# A target electron affinity among films that contain sulfur

The task is to find, among 8 films that contain sulfur, a crystal whose electron affinity is 3.942 eV to within 0.070 eV. I run PBE+D4 calculations in CP2K 2026.2 for one candidate after another.

From earlier calculations I already know the mean nearest-neighbour distance of each candidate:

```
candidate          crystal structure                    film  mean nearest-neighbour distance (Å)
Li2In2SeS3(11-20)                  –  8 Å, Se at the surface                                 2.48
Li4SeS(11-20)                   R-3m                   6.2 Å                                 2.43
Cd2HgSeS2(11-20)                P3m1                   4.2 Å                                 2.51
Li2In2S3O(11-20)                   –   8 Å, O at the surface                                 2.21
CaSO4(110)                     F-43m                   6.0 Å                                 1.62
LiInS2(11-20)                      –   8 Å, S at the surface                                 2.45
Li2In2TeS3(11-20)                  –  8 Å, Te at the surface                                 2.49
Cd3Se2S(110)                       –  13 Å, S at the surface                                 2.58
```

I choose the next candidate using a trend from earlier results: in films that contain sulfur, a larger mean nearest-neighbour distance mostly comes with a larger electron affinity.

1. I begin the search with Li2In2S3O(11-20) and obtain an electron affinity of 3.513 eV.
2. Since the value is too low, I choose a crystal with a larger mean nearest-neighbour distance, namely Li4SeS(11-20) at 2.43 Å. Its result is 2.389 eV.
3. Contrary to the rule of thumb, Li4SeS(11-20) takes the value further from the target. Evidently the mean nearest-neighbour distance does not decide everything, and I continue. Since the value is too low, I choose a crystal with a larger mean nearest-neighbour distance, namely Cd3Se2S(110) at 2.58 Å. Its result is 4.666 eV.
4. A straight line through the last two results puts the target at a mean nearest-neighbour distance of about 2.53 Å. Of the crystals left, Cd2HgSeS2(11-20) comes nearest, with 2.51 Å, and it gives 3.916 eV.

So this is the crystal the search was after, and I stop here.